### Matching a required minimum direct gap within a set of crystals that contain oxygen

The question considered is which of 11 crystals that contain oxygen reaches a minimum direct gap of 0.82 eV, with a tolerance of 0.10 eV. The minimum direct gap is computed candidate by candidate, with SCAN in GPAW. Prior to these calculations, all structures had been relaxed using HSE06.

For every candidate, the mean atomic mass is available in advance, as shown here.

```
candidate,structure,mean atomic mass (u)
Sr2TaAlO6,Fm-3m,47.9
TiO2,I4_1/amd,26.6
GaCuO2,R-3m,41.3
Ba4BiPO,I4mm,115.0
HfTiO4,I4_1md,48.4
HfSiO4,F-43m,45.1
ZrSiO4,F-43m,30.6
SrBi2O6,P-31m,66.8
BaSnO3,cubic perovskite,60.8
WO3,ReO3 type,58.0
TiSiO4,F-43m,23.3
```

Among crystals that contain oxygen, a higher mean atomic mass has mostly gone with a smaller minimum direct gap in earlier results, and the search uses this as a guide.

The first candidate is TiSiO4, with a minimum direct gap of 4.93 eV. To bring the result down, a crystal with a higher mean atomic mass is chosen, namely SrBi2O6 at 66.8 u, and it yields 2.11 eV. As the result exceeds the target, the next candidate should have a higher mean atomic mass. Ba4BiPO, with 115.0 u, yields 0.77 eV. The result is close enough to 0.82 eV, so this is the crystal that was looked for. The search took three runs.